## Among crystals that contain chlorine, a crystal with the wanted elastic constant C33

The question for this entry: which of 10 crystals that contain chlorine has an elastic constant C33 of 37.6 GPa, within 2.0 GPa? We calculate the elastic constant C33 with PET-MAD-S 1.6 in UPET 0.3.1, one candidate at a time. Before starting, it helps to have the mean nearest-neighbour distance of each candidate at hand. These values come from earlier calculations:

| candidate | mean nearest-neighbour distance (Å) |
|---|---|
| KClF2 (R-3m) | 2.08 |
| Li2NCl (P-6m2) | 2.12 |
| NaInICl (P4/mmm) | 3.10 |
| Cs2AuAsCl6 (P4/mmm) | 2.74 |
| Cd2AsCl (P3m1) | 2.61 |
| Cs2SnPbCl6 (P4/mmm) | 3.03 |
| KTlCl2 (P-3m1) | 3.17 |
| Na3ICl2 (P-3m1) | 2.90 |
| Li4AgCl5 (I4/mmm) | 2.53 |
| CuAgCl2 (R-3m) | 2.60 |

Earlier results tell us that for crystals that contain chlorine, the elastic constant C33 is mostly lower when the mean nearest-neighbour distance is larger. That guides the choice here.

We begin with NaInICl and obtain 47.4 GPa.

Too high. The next candidate is KTlCl2, with a larger mean nearest-neighbour distance of 3.17 Å, and it gives 36.4 GPa.

That meets the target of 37.6 GPa within the tolerance, and the search stops here.